The question here is at which biaxial strain in the (001) plane the in-plane stress of ZrBrN (Pmmn) reaches 3.23 GPa, within 0.30 GPa. We answer it with r2SCAN+D3(BJ) calculations in VASP. Runs can be done at -1.6, -0.8, +0.8 and +1.6 %, but not at any setting in between or beyond.

Our starting point is −0.8 %, which gives −1.66 GPa. The current result is too low. Given that more stretching needs more tensile stress, the setting +0.8 % is the sensible next step, and it yields 1.60 GPa.

A linear estimate from the last two runs points to about +1.60 %. We use +1.6 %, the nearest setting we can run, and obtain 3.15 GPa. That is close enough to the target of 3.23 GPa, so the search ends after three runs.

All runs from this study are collected in the following table, from first to last.

```
strain (%)  in-plane stress (GPa)
−0.8                        −1.66
0.8                          1.60
1.6                          3.15
```